At which biaxial strain in the (001) plane the density of Fe5Ni2 (C2/m) comes to 8.229 g/cm³, within 0.030 g/cm³, is settled here by calculations with PBE in VASP. Within this work, runs are possible at -2.4, -1.2, 0, +1.2 and +2.4 % and at no other settings.

A first run is made at 0 % and gives 8.159 g/cm³. It is known that stretching a crystal usually lowers its density. With the present value too low, the next run therefore uses -1.2 %, which yields 8.293 g/cm³. The search ends without a match. Between -1.2 % and 0 %, which are neighbours among the available settings, the result passes the target of 8.229 g/cm³, yet both values stay outside the tolerance. Of the two, -1.2 % comes closest, at 8.293 g/cm³, and linear interpolation places the target near -0.6 %.